A crystal with a given mean nearest-neighbour distance among crystals that contain titanium

The aim is to find, among 16 crystals that contain titanium, one with a mean nearest-neighbour distance of 2.6457 Å ± 0.0300 Å. Candidates are calculated one by one with rev-vdW-DF2 in CP2K.

The candidates and their known mean atomic mass are listed here.

```
candidate,mean atomic mass (u)
Ti3Nb (Cu3Au type),59.13
TiNb2MoSe8 (Pmm2),80.12
HfTiGe2 (Amm2),92.90
TiNbSi (P-62m),56.29
Ti4Pd3PtGe4 (P-43m),83.03
HfTiN2 (P4/mmm),63.59
TiSn2Se3S3 (P3m1),68.71
HfTiO4 (P-42_1m),48.39
TiNbVSi6 (P2),40.03
TiGeO4 (I-4m2),30.75
TiPtSe2S2 (C2/m),77.50
TiNbN2 (Pmm2),42.20
TiTaCN (R3m),63.71
Ti3SiGe4 (P-43m),57.78
TiNbS4 (C2/m),44.84
TiMoSi4 (F222),42.69
```

In earlier results for crystals that contain titanium, mean atomic mass and mean nearest-neighbour distance mostly rise together. We pick candidates with this in mind.

The search begins with TiNb2MoSe8. The calculated mean nearest-neighbour distance is 2.5838 Å.

This is too low. A crystal with a higher mean atomic mass is next: Ti4Pd3PtGe4, with 83.03 u. It gives 2.5789 Å.

For Ti4Pd3PtGe4, the value moved the wrong way. The mean atomic mass is therefore not the only factor. The search goes on. To bring the value up, a crystal with a higher mean atomic mass is chosen. This is HfTiGe2 (92.90 u), which gives 2.6619 Å.

This meets the target of 2.6457 Å. The search ends here.